**Finding a wanted band gap among crystals of space group I-42d**

Target: a band gap of 2.0 eV, within 0.1 eV. The candidates are 9 crystals of space group I-42d. Their band gap is calculated one by one with PBE in CP2K. The structures used here come from an earlier relaxation with PBEsol. The table below gives the known mean atomic mass of each candidate.

```json
[
  {"candidate": "GaAgTe2", "mean atomic mass (u)": 108.20},
  {"candidate": "HfSi2N4", "mean atomic mass (u)": 41.53},
  {"candidate": "Si2GeN4", "mean atomic mass (u)": 26.40},
  {"candidate": "In2AsN", "mean atomic mass (u)": 79.64},
  {"candidate": "GeSe2", "mean atomic mass (u)": 76.86},
  {"candidate": "ZnCdTe2", "mean atomic mass (u)": 108.25},
  {"candidate": "Zn2SiO4", "mean atomic mass (u)": 31.83},
  {"candidate": "CuGeP2", "mean atomic mass (u)": 49.53},
  {"candidate": "CuBS2", "mean atomic mass (u)": 34.62}
]
```

Among crystals of space group I-42d, a higher mean atomic mass mostly goes with a smaller band gap. Earlier results show this. The choice of candidate follows from it. CuBS2 is calculated first. Its band gap is 1.7 eV. Too low. The next pick is Si2GeN4, whose mean atomic mass is lower, at 26.40 u. The result is 3.3 eV. Linear estimate: the target lies at a mean atomic mass of about 33.08 u. Among those left, Zn2SiO4 is closest, with 31.83 u. It gives 2.8 eV. In total, three runs were made. None produced the wanted crystal. Judging by the results and the guiding rule, the mean atomic mass sought lies between 31.83 u and 34.62 u. No remaining candidate has a mean atomic mass in that span. The closest value, 1.7 eV, belongs to CuBS2.